Tuning the volume per atom of ZnSe (zinc blende) by biaxial strain in the (110) plane

The question addressed here is what biaxial strain in the (110) plane gives ZnSe (zinc blende) a volume per atom of 22.494 Å³, allowing a deviation of 0.030 Å³. It is answered by calculations with rSCAN in VASP 6.6.1. The available settings are limited to -2.25, -1.5, -0.75 and 0 %.

The search begins at 0 %, where the result is 22.726 Å³. The result up to this point is too high. Given that stretching a crystal usually gives it more volume, the setting −1.5 % is taken next, and it gives 22.276 Å³. According to a straight line through the last two values, the target should be met at roughly −0.77 %. The run at −0.75 %, the nearest setting available, gives 22.489 Å³. This agrees with the target of 22.494 Å³ within the tolerance, and the search ends after three runs.